The task: find the biaxial strain in its plane at which MoTeSe (single layer) has a minimum direct gap of 1.230 eV, give or take 0.006 eV. Calculations with PBE, run in GPAW 26.7.0, will answer it. You cannot pick any value you like here. Runs are possible at 0, +0.5, +1 and +1.5 %, and at no other settings.

At 0 %, the first run comes out at 1.272 eV.
The first run already used a setting at the end of the range, and its value came out too high. That leaves only the settings on one side of it, so the next run uses +0.5 %. It gives 1.228 eV.
That is within the tolerance of the target, so the search is finished.